Going through films with (010) faces to match an electron affinity

Which of 13 films with (010) faces has an electron affinity of 3.777 eV, within 0.100 eV? To find out, we run PBEsol+D3(BJ) calculations in GPAW, one candidate per run. Before any of these calculations, the crystal structures had been relaxed with PBEsol, which is another method.

The table below lists the band gap of each candidate, known from earlier calculations.

| candidate | crystal structure | film | band gap (eV) |
|---|---|---|---|
| Li5BrCl4(010) | Immm | 7.7 Å | 5.04 |
| Si2GeC(010) | Cm | 6.8 Å | 0.31 |
| CaF2(010) | Pnma | 8.9 Å | 6.58 |
| NaLiH4N2(010) | Fdd2 | 10.5 Å | 2.33 |
| Ga3SbAs2(010) | Imm2 | 12.3 Å | 0.57 |
| In3SbAsP(010) | Imm2 | 8.7 Å | 0.73 |
| MgCdSe2(010) | Pmn2_1 | 8.5 Å | 2.12 |
| Ca2HF3(010) | – | 7 Å, H at the surface | 4.66 |
| AlGa2SbAs2(010) | Imm2 | 4.1 Å | 1.07 |
| Al2GaAsP2(010) | Imm2 | 5.9 Å | 0.21 |
| Ca2ClF3(010) | – | 7 Å, Cl at the surface | 6.00 |
| CsPbBr3(010) | Pnma | 9.1 Å | 3.15 |
| Ga2InAsP2(010) | Imm2 | 4.0 Å | 1.20 |

Earlier results for films with (010) faces show that those with a larger band gap mostly have a smaller electron affinity, so we use that to choose. Starting with AlGa2SbAs2(010), we get an electron affinity of 3.925 eV. The value is too high. A crystal with a larger band gap is taken next, Ga2InAsP2(010) (1.20 eV), and gives 3.769 eV. This is the crystal that meets 3.777 eV, and we stop.